## Al2BiAs (P3m1): mean nearest-neighbour distance against thickness of a film with (11-20) faces

This search varies the thickness of a film with (11-20) faces for Al2BiAs (P3m1). The target is a mean nearest-neighbour distance of 2.5469 Å, give or take 0.0005 Å. The calculations use MACE-MPA-0 in MACE 0.3.16. Runs are possible only at 6.4, 8.6, 10.7 and 12.8 Å.

We start at 6.4 Å. The result is 2.5366 Å. The first run sat at the edge of the available settings. Its value came out too low. All remaining candidates lie on one side, and 10.7 Å is next. It yields 2.5429 Å. The last step went the right way but not far enough. The next run goes further, to 12.8 Å. It gives 2.5466 Å. The result lies within the tolerance. No further runs are needed.